Let's find which biaxial strain in the (0001) plane brings the volume per atom of CdPSe3 (R-3) to 25.37 Å³, within 0.07 Å³. The calculations use r2SCAN+D3(BJ) in VASP. Runs exist for -2, -1, 0, +1 and +2 %. Those are the only settings we can pick from.

Our first setting is 0 %, and it gives 24.68 Å³. The value so far is too low. We know that stretching a crystal usually gives it more volume, so the next setting should lie on the side that corrects this. That points to +2 %, which gives 25.36 Å³. Since this is within the tolerance of the target value, there is no need for another run.